# Matching a target formation energy within crystals of space group I4/mmm

One candidate at a time, r2SCAN runs in VASP look for a crystal among 11 crystals of space group I4/mmm with a formation energy of -2.369 eV/atom, within 0.100 eV/atom.

Already known for all candidates is the mean atomic mass:

```json
[
  {"candidate": "SrLi2Ta2O7", "mean atomic mass (u)": 47.9},
  {"candidate": "AlO", "mean atomic mass (u)": 21.5},
  {"candidate": "Zr2HfO6", "mean atomic mass (u)": 50.8},
  {"candidate": "Sb2SeO2", "mean atomic mass (u)": 70.9},
  {"candidate": "CoPd8", "mean atomic mass (u)": 101.1},
  {"candidate": "Al5Ni4", "mean atomic mass (u)": 41.1},
  {"candidate": "Ti3Mo2N5", "mean atomic mass (u)": 40.6},
  {"candidate": "Ca4CCl4", "mean atomic mass (u)": 34.9},
  {"candidate": "Mg2CdO3", "mean atomic mass (u)": 34.8},
  {"candidate": "K6SeS2", "mean atomic mass (u)": 42.0},
  {"candidate": "Hg4Pd5", "mean atomic mass (u)": 148.3}
]
```

Among crystals of space group I4/mmm, those whose mean atomic mass is higher have mostly shown a higher formation energy in earlier results. The search uses this as a guide.

1. First up is Hg4Pd5, at -0.132 eV/atom.
2. The result is too high. Next comes Sb2SeO2, whose mean atomic mass is lower (70.9 u). It gives -0.930 eV/atom.
3. This is too high. The next candidate should have a lower mean atomic mass. AlO, at 21.5 u, gives -2.588 eV/atom.
4. A straight line through the two latest results reaches the target at a mean atomic mass of about 28.0 u. Next is Mg2CdO3, the closest left at 34.8 u, giving -2.315 eV/atom.

That matches the target of -2.369 eV/atom, so this is the crystal sought, found after four runs.